We ask at which biaxial strain in the (001) plane the minimum direct gap of ZnCd2Te2S (Imm2) reaches 1.593 eV, within 0.010 eV, and answer with GLLB-SC calculations in GPAW 26.7.0. Before these calculations, we relax the crystal structures with LDA. We restrict the search to -2, -1, 0, +1 and +2 %, since these are the only settings at which a run is possible.

We begin at 0 %, which gives 1.502 eV. The result is below the target. To find the direction, we run at -2 % as well, and obtain 1.393 eV. A straight line through the last two runs reaches the target at about +1.7 %. The nearest available setting is +2 %, which gives 1.595 eV. The result matches 1.593 eV within the tolerance, which ends the search.

We now collect the runs above in one table, keeping the order in which they ran.

| strain (%) | minimum direct gap (eV) |
|---|---|
| 0 | 1.502 |
| -2 | 1.393 |
| 2 | 1.595 |